**Finding the strain along [010] under uniaxial stress at which TiO2 (Pbcn) has a desired mean nearest-neighbour distance**

This study addressed the strain along [010] under uniaxial stress required for a mean nearest-neighbour distance of 1.9202 Å in TiO2 (Pbcn), within 0.0004 Å. The mean nearest-neighbour distance was calculated with Buckingham using LAMMPS. Only the settings -1, 0, +1 and +2 % were available for the calculations.

The search began at 0 %, which gave 1.9144 Å. Because stretching a crystal usually moves its atoms apart and the last result was too low, the search proceeded to +1 %. This run gave 1.9171 Å. A linear estimate from the last two runs placed the target near +2.1 %. The run at +2 %, the closest available setting, yielded 1.9200 Å. This value fell within the tolerance, so the search was concluded after three runs.